Using SevenNet at the SevenNet-l3i5 level, we search for the share of Zr replaced by W that brings the lattice parameter a of ZrSi (Pnma) to 6.99 Å within 0.02 Å. We considered exclusively the values 0, 6.25, 12.5 and 25 %.

At 12.5 %, the initial calculation yields 6.92 Å. This is too low, and one run does not indicate the direction, so a second run at 6.25 % follows. It gives 7.00 Å. This value is within the tolerance, and the search stops here after two runs. The interpolated setting for exactly 6.99 Å is about 7.03 %.